This memo records a search for the biaxial strain in the (001) plane at which Ni2Cu3Ag (Pm) has a mean nearest-neighbour distance of 2.4856 Å, within 0.0005 Å, using PBEsol in VASP. The set of permitted settings is -1.2, 0, +1.2 and +2.4 %. Runs outside this set are not possible.

The search starts at -1.2 %, which gives 2.4811 Å. Stretching a crystal usually moves its atoms apart. With the value too low, this points to +1.2 % as the next setting. Result: 2.4897 Å. Drawing a straight line through the last two points puts the target near +0.1 %. The run at 0 %, the closest available setting, gives 2.4859 Å. The result meets the target of 2.4856 Å within tolerance. The search ends after three runs.

The runs are summarized below in the sequence in which they were carried out.

```
strain (%)  mean nearest-neighbour distance (Å)
-1.2                                     2.4811
1.2                                      2.4897
0                                        2.4859
```